## Locating the biaxial strain in the (001) plane that yields a desired density for AgAuPt2 (P2/m)

At which biaxial strain in the (001) plane does the density of AgAuPt2 (P2/m) reach 18.130 g/cm³, within 0.030 g/cm³? We answer this with PBEsol calculations in VASP 6.6.1. No setting other than -1.5, -0.75, 0, +0.75 and +1.5 % can be sampled.

At +0.75 %, the initial calculation yields 18.188 g/cm³.

+1.5 % is chosen next because the value is too high and stretching a crystal usually lowers its density. This run gives 18.052 g/cm³. Neither +0.75 % nor +1.5 %, which are neighbours in the set of available settings, reaches the target of 18.130 g/cm³ within the tolerance, although their results lie on opposite sides of it. +0.75 % gives the closest value, 18.188 g/cm³. A linear estimate places the target at roughly +1.07 %.